**Which of the crystals of space group P1 has the wanted formation energy?**

Exercise: which of 15 crystals of space group P1 has a formation energy of −1.5029 eV/atom, within 0.0700 eV/atom? The formation energy is calculated with PBEsol in VASP, one candidate at a time.

We already know the volume per atom of every candidate from earlier calculations. The values are as follows.

```
candidate,volume per atom (Å³)
Si6PbC,18.598
GeSn3Se3S5,23.383
GeSnBi2Te5,32.331
KNaGa2O4,11.366
CdCu2SnSe2S2,22.349
Zn2CdHgS4,22.012
AlGa6InO12,10.830
Li2Sb2Se3S,21.923
K8TiPbO8,19.694
MgTiS3,19.265
ZnCu2SnTe3S,25.621
AlAgTeS,24.916
Si3GeN4O2,12.419
AlGa6InAs4P4,22.016
BPO4,10.042
```

Among crystals of space group P1, a larger volume per atom mostly goes with a higher formation energy. This is known from earlier results, and it guides our choice.

The search begins with KNaGa2O4, which gives −1.8280 eV/atom. The result lies below the target. So we turn to Si6PbC, which has a larger volume per atom of 18.598 Å³. Its value is 0.2738 eV/atom. Fit a straight line to the last two results. The target then lies at a volume per atom of roughly 12.485 Å³. So we take Si3GeN4O2, whose volume per atom is 12.419 Å³. It gives −1.4945 eV/atom. This is the crystal sought. We found it after three runs.